### Finding a crystal with a chosen minimum direct gap among crystals of space group R-3 that contain oxygen

Out of 9 crystals of space group R-3 that contain oxygen, we look for one with a minimum direct gap of 1.037 eV, within 0.100 eV, and compute the minimum direct gap one candidate at a time with AM05 in SIESTA 5.4.2. From earlier calculations we already have the formation energy of each candidate, and we put them in a table.

| candidate | formation energy (eV/atom) |
|---|---|
| In2CdSiO6 | -1.69 |
| Li2NbBiO6 | -1.82 |
| Li2TaSbO6 | -2.11 |
| La2CdSiO6 | -2.77 |
| Y2CdSiO6 | -2.78 |
| La2O3 | -3.35 |
| CdSnO3 | -1.39 |
| Lu2CdSiO6 | -2.72 |
| TaAg2SbO6 | -1.40 |

For crystals of space group R-3 that contain oxygen, earlier results tell us something useful: when the formation energy is higher, the minimum direct gap is mostly smaller. So we let the formation energy steer the search.

Our first calculation, for In2CdSiO6, gives a minimum direct gap of 1.285 eV.

Too high. We move to a higher formation energy and take TaAg2SbO6, whose formation energy is -1.40 eV/atom. It gives 1.402 eV.

With TaAg2SbO6, we move further from the target instead of closer. So formation energy doesn't decide everything, and we go on. Since we're above the target, we try CdSnO3, with its higher formation energy of -1.39 eV/atom. It gives 0.985 eV.

So CdSnO3 is our answer, with 0.985 eV. It takes three runs to get there.